The question is which pressure brings the band gap of WMoSe4 (P-3m1) to 1.19 eV, within 0.02 eV. It is answered with HSE06@PBE in GPAW. The crystal structures were relaxed with rev-vdW-DF2 before these calculations. The data set covers 0, 1.5, 3 and 6 GPa and no other settings.

We start at 0 GPa. This gives 1.30 eV. The first run used a setting at one end of the range. Its result was too high. Only settings on one side are left. The next run uses 1.5 GPa and gives 1.19 eV. Result: 1.5 GPa, with 1.19 eV. This meets the target. The search used two runs.